The question is which of 13 films that contain arsenic has an electron affinity of 4.32 eV, to within 0.05 eV. The electron affinity is calculated for one candidate at a time with SIESTA at the PBE level. The geometries used here are those obtained from an earlier relaxation with PBEsol.

From earlier work, the band gap is available for each of the candidates, and is collected in the following table.

| candidate | crystal structure | film | band gap (eV) |
|---|---|---|---|
| Ga3As2P(11-20) | P3m1 | 7.9 Å | 1.1 |
| Al3Ga2As4P(100) | I-4m2 | 8.0 Å | 1.1 |
| AlGa4SbAs4(010) | Cm | 4.1 Å | 1.6 |
| Ga3InAs4(010) | Cm | 10.2 Å | 1.2 |
| AlGaIn2As4(010) | Cm | 10.4 Å | 0.9 |
| AlGaAsN(11-20) | P3m1 | 3.6 Å | 2.3 |
| AlGaIn2As3P(010) | Cm | 10.3 Å | 0.9 |
| ZnPtAs2(11-20) | R3m | 4.0 Å | 0.4 |
| CdAs2O6(11-20) | P-31m | 9.8 Å | 1.5 |
| Al2Ga3As2P3(100) | Imm2 | 3.9 Å | 1.9 |
| Al4GaAs5(010) | Imm2 | 10.1 Å | 0.8 |
| Ga2SbAs(11-20) | R3m | 8.3 Å | 0.9 |
| Hg2AsI(11-20) | R3m | 9.0 Å | 1.6 |

In earlier results for films that contain arsenic, the band gaps and electron affinities have mostly moved in opposite directions, a larger band gap usually meaning a smaller electron affinity. The selection follows this pattern.

For Al3Ga2As4P(100), the first crystal calculated, the electron affinity is 4.03 eV.

To raise the result, a candidate with a smaller band gap is needed, and AlGaIn2As4(010) (0.9 eV) is calculated next, giving 4.00 eV.

The result for AlGaIn2As4(010) has moved away from the target, contrary to the rule of thumb, so the band gap is evidently not all that matters. The search continues nonetheless. Being too low, the result points towards a smaller band gap. The choice falls on Al4GaAs5(010) (0.8 eV), which gives 4.32 eV.

As the value lies within the tolerance of the target, this crystal is the one sought, found after three runs.